### Solution: a crystal among crystals that contain phosphorus with a set minimum optical phonon frequency

Among 13 crystals that contain phosphorus, we look for one with a minimum optical phonon frequency within 6 cm⁻¹ of 69 cm⁻¹. Calculations with PBEsol in Quantum ESPRESSO 7.5 are run for one candidate at a time.

The table below lists the bulk modulus of every candidate, taken from earlier calculations.

\begin{tabular}{lr}
\hline
candidate & bulk modulus (GPa) \\
\hline
AlPS4 (I-4) & 24 \\
MgCd2AsP (P3m1) & 63 \\
Al6P5N (P31m) & 98 \\
Al3SbAsP (Imm2) & 69 \\
AlB2SbP2 (I-4m2) & 111 \\
Mg3PCl3 (Pm-3m) & 56 \\
Al4As3P (P-4m2) & 76 \\
B4AsP3 (I-42m) & 162 \\
Al5As4P (R3m) & 75 \\
CdP2O6 (P-31m) & 179 \\
AlGaTlP3 (P3m1) & 74 \\
RuP2 (Pnnm) & 208 \\
GaB2P3 (Imm2) & 133 \\
\hline
\end{tabular}

In crystals that contain phosphorus, as earlier results show, the minimum optical phonon frequency is mostly higher where the bulk modulus is higher. This points to which candidate to take.

The first candidate is GaB2P3, with a minimum optical phonon frequency of 136 cm⁻¹.

The result is above the target. We therefore turn to a crystal with a lower bulk modulus, namely Al3SbAsP (69 GPa), and obtain 69 cm⁻¹.

No further crystals need to be checked, since this one is within the tolerance of the target.